In this search, the setting that changes is the biaxial strain in the (0001) plane, and the goal is a minimum direct gap of 1.70 eV for WMoS4 (P-6m2), within 0.02 eV. All runs use optB88-vdW in CP2K. These calculations start from structures that had already been relaxed, using PBE+D3(BJ) rather than the method applied here. The calculations can only be carried out at a fixed set of settings, namely -2, -1, 0, +1 and +2 %.

The first run, at +2 %, gives 1.35 eV.

The first run already used a setting at one end of the available range, and its result came out too low. That leaves only settings on one side to try, so the next run uses 0 %. It gives 1.57 eV.

The last two points, joined by a straight line, suggest about -1.2 %. So the next run is at -1 %, the nearest setting, with a result of 1.69 eV.

The target of 1.70 eV has now been reached closely enough, and the search finishes after three runs.